Find which of 11 crystals of space group Cmc2_1 has a band gap on the k-point mesh within 0.07 eV of 2.96 eV. Each candidate is calculated in turn, using PBE+U in VASP. Gaps under 0.1 eV are given as zero.

For reference, earlier calculations provide the formation energy of every candidate:

```json
[
  {"candidate": "Gd4Zn5Ge6", "formation energy (eV/atom)": -0.54},
  {"candidate": "Mn2GeO5", "formation energy (eV/atom)": -1.88},
  {"candidate": "Mn2Ni3O7", "formation energy (eV/atom)": -1.34},
  {"candidate": "BaEuPbP2", "formation energy (eV/atom)": -0.77},
  {"candidate": "EuNb2Sb2O9", "formation energy (eV/atom)": -2.67},
  {"candidate": "LaCo2Bi2O7", "formation energy (eV/atom)": -1.96},
  {"candidate": "La3FeO6", "formation energy (eV/atom)": -3.37},
  {"candidate": "BaGdMn4O7", "formation energy (eV/atom)": -2.46},
  {"candidate": "Ca2Fe2PbO7", "formation energy (eV/atom)": -2.14},
  {"candidate": "EuNb2Bi2O9", "formation energy (eV/atom)": -2.68},
  {"candidate": "Lu2YFe3O9", "formation energy (eV/atom)": -2.92}
]
```

We are guided by earlier results for crystals of space group Cmc2_1: where the formation energy is higher, the band gap on the k-point mesh is mostly smaller. We begin with Mn2GeO5, which gives 0.00 eV. Too low, so La3FeO6 is tried next, with its lower formation energy of -3.37 eV/atom. Result: 2.93 eV. This is the crystal we were looking for, so the search ends here.